Dependence of the lattice parameter c of BaMnO3 (P6_3/mmc) on pressure

We sought the pressure at which the lattice parameter c of BaMnO3 (P6_3/mmc) reaches 4.8955 Å within 0.0030 Å, using PET-OMat-S+D3(BJ) calculations in UPET. Calculations are available only at the following settings: 0, 1.5, 3 and 4.5 GPa.

An initial calculation at 0 GPa yields 4.9377 Å. Because pressure usually shortens the lattice parameters, a value that is too high indicates on which side the target lies. The next run was therefore made at 3 GPa and yielded 4.8955 Å. This lies within the tolerance of the target value, and the search therefore stops here.